For Ag (P6_3/mmc), we look for the biaxial strain in the (0001) plane at which the density comes to 10.59 g/cm³ within 0.02 g/cm³. All runs use PBEsol and are done in VASP. Runs can be done at -1.2, 0, +1.2 and +2.4 %, but not at any setting in between or beyond.

The first run, at 0 %, gives 10.75 g/cm³.

The current result is too high. Given that stretching a crystal usually lowers its density, the setting +1.2 % is the sensible next step, and it yields 10.60 g/cm³.

This lies within the tolerance, and we stop here after two runs.